### Screening of point defects in crystals that contain silicon for a target substitution energy

Calculations with MACE-MPA-0+D3(BJ) in MACE are used to find, among 11 point defects in crystals that contain silicon, a crystal whose substitution energy equals 0.80 eV to within 0.20 eV. Only one candidate is calculated at a time.

The candidates are listed below together with their change in volume per atom, taken from earlier calculations.

| candidate | crystal structure | defect | change in volume (%) |
|---|---|---|---|
| BaSi2 | P4_332 | As-doped, cell of 24 atoms | 0.72 |
| ZrSiO4 | I4_1/amd | H-doped, cell of 36 atoms | -0.25 |
| Mg2SiSnN4 | C2 | Ge-doped, cell of 32 atoms | 1.46 |
| SiGeO4 | C222_1 | Bi-doped, cell of 24 atoms | 7.31 |
| CdCuAgSiS4 | I-4 | Tl-doped, cell of 32 atoms | 1.28 |
| Si3Ge3N8 | Cc | Sb-doped, cell of 28 atoms | 2.52 |
| Si3GeO8 | Cmmm | Ga-doped, cell of 24 atoms | 2.72 |
| ZrHfSi2O8 | I-4m2 | In-doped, cell of 48 atoms | 2.96 |
| SiGe5N8 | Pm | In-doped, cell of 28 atoms | 3.69 |
| Hf3Si3N8 | R3 | Ge-doped, cell of 28 atoms | 4.02 |
| Si5SnC6 | P3m1 | N-doped, cell of 48 atoms | -0.35 |

Candidates were chosen with reference to earlier results for point defects in crystals that contain silicon, which show that a larger change in volume per atom mostly goes with a higher substitution energy.

The search is started with In-doped ZrHfSi2O8, which gives 7.23 eV. A crystal with a smaller change in volume per atom is required because the result lies above the target. H-doped ZrSiO4, with a change in volume per atom of -0.25 %, is calculated next and gives 3.89 eV. This result is too high, so a crystal with a smaller change in volume per atom is taken next: N-doped Si5SnC6, with a change in volume per atom of -0.35 %. It gives -1.20 eV. A change in volume per atom between -0.35 % and -0.25 % is indicated by the search rule together with the results obtained so far. Since no untried candidate has a change in volume per atom within these bounds, no further calculations were carried out. The closest result, -1.20 eV, was obtained for N-doped Si5SnC6.